The search covers 9 crystals of space group P4/mmm that contain bromine for a density of states near the Fermi level of 1.161 states/eV per atom ± 0.010 states/eV per atom. Each candidate is calculated separately with PBEsol in GPAW.

The volume per atom of each candidate is known from earlier calculations and is listed below.

```
candidate    volume per atom (Å³)
Cs2AgAsBr6                   31.8
RbAu3IBrCl2                  26.9
Ca2SnPBr3                    28.6
BaNa2BrN                     24.5
Cs2LiAsBr6                   31.5
Sc2PBr                       18.0
Mg2PbPBr3                    26.2
Mg2SnPBr3                    25.1
Tl2PBr                       24.8
```

In earlier results for crystals of space group P4/mmm that contain bromine, the volume per atom and the density of states near the Fermi level mostly move in opposite directions. A candidate with a larger volume per atom is therefore expected to have a lower density of states near the Fermi level.

Starting with Mg2SnPBr3, the calculated density of states near the Fermi level is 0.144 states/eV per atom.

To raise the value, Sc2PBr (volume per atom 18.0 Å³, so smaller) is tried: 1.167 states/eV per atom.

With this result inside the tolerance, this crystal is the answer. The search ends.